A formation energy of -1.59 eV/atom, within 0.05 eV/atom, was sought among 13 crystals of space group C2/m by calculating one candidate at a time with PBE in VASP 6.6.1.

The following table gives the mean nearest-neighbour distance of the candidates, taken from earlier calculations.

| candidate | mean nearest-neighbour distance (Å) |
|---|---|
| V3CrO8 | 1.9079 |
| TiMo2SnS8 | 2.4380 |
| Li2As3 | 2.4829 |
| Hf6C5 | 2.2474 |
| TaReSi4 | 2.6349 |
| TaPb2BiS6 | 2.5771 |
| Ta2S5 | 2.3085 |
| Hf6TaSi7 | 2.6413 |
| Pb2BiAsS6 | 2.5771 |
| TaPb2SbS6 | 2.5718 |
| K8NbGaO8 | 2.2435 |
| TaPb2AsS6 | 2.5553 |
| Hf5NbC6 | 2.2937 |

Among crystals of space group C2/m, a larger mean nearest-neighbour distance has been found in earlier results to go mostly with a higher formation energy, and the choice of candidates was guided accordingly.

The search was begun with TaPb2BiS6, for which -0.53 eV/atom was obtained.

This result is too high, so a candidate with a smaller mean nearest-neighbour distance was taken next: K8NbGaO8, with a mean nearest-neighbour distance of 2.2435 Å. It gave -1.49 eV/atom.

The target having been exceeded, V3CrO8 was chosen for its smaller mean nearest-neighbour distance of 1.9079 Å. Its calculation gave -2.27 eV/atom.

The search was concluded without a match. On the basis of the results obtained and the rule by which the search was guided, the sought crystal would be expected to have a mean nearest-neighbour distance between 1.9079 Å and 2.2435 Å, but none of the remaining untried candidates falls in that range. The closest value found was that of K8NbGaO8, at -1.49 eV/atom.